## Which of the films with (001) faces has the wanted electron affinity?

We look for a crystal with an electron affinity of 1.692 eV, within 0.200 eV. There are 9 films with (001) faces to choose from. Each candidate is calculated on its own, with PBEsol in ABINIT.

We already know the mean nearest-neighbour distance of every candidate from earlier calculations:

```json
[
  {"candidate": "Ti3S2O4(001)", "crystal structure": "–", "film": "7 Å, S at the surface", "mean nearest-neighbour distance (Å)": 2.010},
  {"candidate": "TiO2(001)", "crystal structure": "–", "film": "7 Å, O at the surface", "mean nearest-neighbour distance (Å)": 1.923},
  {"candidate": "RbI(001)", "crystal structure": "–", "film": "8 Å, Rb at the surface", "mean nearest-neighbour distance (Å)": 3.555},
  {"candidate": "LiI(001)", "crystal structure": "rock salt", "film": "11.8 Å", "mean nearest-neighbour distance (Å)": 2.838},
  {"candidate": "CsI(001)", "crystal structure": "–", "film": "8 Å, Cs at the surface", "mean nearest-neighbour distance (Å)": 3.750},
  {"candidate": "Ti3Se2O4(001)", "crystal structure": "–", "film": "7 Å, Se at the surface", "mean nearest-neighbour distance (Å)": 2.034},
  {"candidate": "KI(001)", "crystal structure": "–", "film": "8 Å, K at the surface", "mean nearest-neighbour distance (Å)": 3.381},
  {"candidate": "TlI(001)", "crystal structure": "–", "film": "8 Å, Tl at the surface", "mean nearest-neighbour distance (Å)": 3.132},
  {"candidate": "AlPO4(001)", "crystal structure": "P2_1", "film": "4.5 Å", "mean nearest-neighbour distance (Å)": 1.568}
]
```

This rule holds for films with (001) faces in earlier results: if the mean nearest-neighbour distance is larger, the electron affinity is mostly smaller. It guides the search.

The search begins with TlI(001), which gives 2.865 eV. The result is too high. Next comes a crystal with a larger mean nearest-neighbour distance. We take RbI(001) (3.555 Å) and get 1.813 eV. So this crystal is the one we wanted. We stop.